Calculations with PBEsol in VASP determine the biaxial strain in the (001) plane at which Ga2O3 (C2/m) has a volume per atom of 11.28 Å³, to within 0.03 Å³. Runs are available only at 0, +1.5, +3 and +4.5 %.

The first run, at 0 %, gives 10.58 Å³. Stretching a crystal usually gives it more volume. With the value too low, the next run uses +1.5 % and gives 10.80 Å³. By a linear estimate the target lies at about +4.8 %. The next run is at the nearest available setting, +4.5 %: 11.27 Å³. The result lies within tolerance. Total: three runs.